Question: which of the 13 crystals that contain sodium has a band gap of 4.36 eV, within 0.20 eV? The band gap is calculated with PBE in CP2K, one candidate at a time. Structural relaxation was done separately, with PBEsol.

The mean atomic mass of each candidate is already known:

```
candidate	structure	mean atomic mass (u)
Na3CuO2	Ibam	27.4
NaH2ClO	Cmcm	15.3
NaInTe2	I4/mcm	98.3
Cs2NaCoF6	Fm-3m	46.2
NaW2O4	spinel	65.0
NaSi2N3	Cmc2_1	20.2
NaSr2IO6	Fm-3m	42.1
NaLiS2	P-6m2	23.5
NaRhO2	R-3m	39.5
NaAlTe2	I4/mcm	76.3
KNa2IrF6	Fm-3m	39.1
Na2ReCl6	Fm-3m	49.4
NaVS2	R-3m	34.5
```

Trend for crystals that contain sodium from earlier results: higher mean atomic mass, mostly smaller band gap. The candidates are chosen accordingly.

Run 1, NaInTe2: 0.57 eV. Since the last result is too low, the next candidate has a lower mean atomic mass: NaSr2IO6, at 42.1 u, giving 2.35 eV. The result falls short of the target. Next: NaH2ClO, whose mean atomic mass is lower (15.3 u). Result: 5.19 eV. The last two results, joined by a straight line, place the target near a mean atomic mass of 23.1 u. NaLiS2, with 23.5 u, comes nearest and gives 1.15 eV. A straight line through the last two results puts the target at a mean atomic mass of about 17.0 u. Nearest among those left: NaSi2N3 (20.2 u), which gives 4.37 eV. This meets the target of 4.36 eV, so the search ends with this crystal.